### Finding a crystal with a given minimum direct gap among crystals that contain sulfur

Here it is shown how one of 11 crystals that contain sulfur can be found with a minimum direct gap within 0.100 eV of 1.923 eV. Each calculation is made with HSE06@PBE in GPAW 26.7.0 and covers a single candidate. For the relaxation of the crystal structures, which was done before these calculations, PBE had been used. The following table lists the mean atomic mass of each candidate, which is already known.

| candidate | structure | mean atomic mass (u) |
|---|---|---|
| AlInHgSe2S2 | C2 | 80.6 |
| HgSnPb4S6 | P-3m1 | 111.7 |
| ZnCdHgS3 | P3m1 | 79.1 |
| MoSBr | F-43m | 69.3 |
| Mg2SeS | R3m | 39.9 |
| Mg3Zn2CdS6 | P3m1 | 42.4 |
| SrLi4S2Br2 | P4/mmm | 37.7 |
| Ge3TeSeS | Cm | 76.1 |
| MgCd3S4 | Amm2 | 61.2 |
| CdS2 | Pa-3 | 58.8 |
| ZrS2 | I4_1/amd | 51.8 |

From earlier results it is known that, for crystals that contain sulfur, the minimum direct gap is mostly smaller when the mean atomic mass is higher. This rule, which is limited to crystals that contain sulfur, is followed here.

1. To begin with, the minimum direct gap of Ge3TeSeS is calculated. It is 0.196 eV.
2. The value is too low. The next candidate is therefore Mg3Zn2CdS6, whose mean atomic mass of 42.4 u is lower, and 2.866 eV is found for it.
3. If a straight line is drawn through the last two results, the target is expected at a mean atomic mass of about 54.3 u. The closest candidate left is ZrS2 (51.8 u), for which 1.875 eV is obtained.

With this crystal the target is reached, so no further candidates need to be calculated.